**Finding the pressure that gives BaSrHf2O6 (Imm2) the right density**

To settle which pressure yields a density of 8.766 g/cm³ for BaSrHf2O6 (Imm2), within 0.040 g/cm³, a series of r2SCAN calculations was run in the unnamed code. Runs are available at 0, 5, 10 and 20 GPa and at no other settings.

A first calculation at 0 GPa yields 7.955 g/cm³.
It is known that pressure raises the density. Since the value found so far is too low, the search shifts accordingly to 10 GPa, where the result is 8.397 g/cm³.
A straight line through the last two runs reaches the target at about 18.3 GPa. The nearest available setting is 20 GPa, which gives 8.778 g/cm³.
That falls inside the tolerance, which brings the search to a close.